# Finding the strain along [100] under uniaxial stress at which GaAlAs2 (P-4m2) attains a target volume per atom

This section determines the strain along [100] under uniaxial stress at which GaAlAs2 (P-4m2) has a volume per atom of 22.282 Å³, to within 0.030 Å³, using LDA calculations in GPAW 26.7.0. Only a fixed set of settings could be run, namely -3, -1.5, 0, +1.5 and +3 %.

My first calculation was made at 0 % and gave 22.359 Å³.
The last result was too high, and because stretching a crystal usually gives it more volume, the following run used -1.5 %. It returned 22.189 Å³.
The search ended without a match. The target of 22.282 Å³ falls between the results for the neighbouring settings -1.5 % and 0 %, but both lie outside the tolerance. I report 0 % as the closest, at 22.359 Å³, and linear interpolation places the target near -0.7 %.